To find where the mean nearest-neighbour distance of Si2GeN4 (Pm) equals 1.7569 Å within 0.0010 Å, we vary the biaxial strain in the (010) plane and calculate each setting with PBE in VASP. We compute this quantity only at -2.25, -1.5, -0.75 and 0 %.

The search begins at -2.25 %, which yields 1.7368 Å. Because stretching a crystal usually moves its atoms apart and the present value is too low, we choose -1.5 % as the next setting. It gives 1.7432 Å. From a linear estimate, the target lies at about +0.11 %. The nearest setting we can use is 0 %, and it yields 1.7572 Å. This result lies within the tolerance, and the search ends.